At which strain along [1-100] under uniaxial stress does the transverse strain of SiTe2 (CdI2 type) come to 0.45 %, within 0.09 %? To answer this, r2SCAN+D3(BJ) calculations are run in the unnamed plane-wave code at several settings. Runs are available only at the following settings: -2.4, -1.2, +1.2 and +2.4 %.

A first run is made at +2.4 %. It gives -0.81 %. So far the value is too low. It is known that a crystal that is stretched in one direction usually shrinks across it, and this points to +1.2 % as the next setting. The run there returns -0.42 %. A straight line through the last two runs reaches the target at about -1.5 %. The nearest available setting is -1.2 %, which gives 0.47 %. This result is within the tolerance, so the search ends here.